This search looks for the strain along [0001] under uniaxial stress that brings the density of ZrHfGeN (R3m) to 9.33 g/cm³, within 0.01 g/cm³, using PET-OMat-S in UPET 0.3.1. Calculations are available at -3, -1.5, 0, +1.5 and +3 % and at no other settings.

At -3 % the result is 9.43 g/cm³.

Next run: 0 %, chosen because the value is too high and stretching a crystal usually lowers its density. It gives 9.36 g/cm³.

A linear estimate from the last two runs points to about +1.3 %. The closest available setting, +1.5 %, gives 9.33 g/cm³.

Target reached within the tolerance after three runs, so no further runs are needed.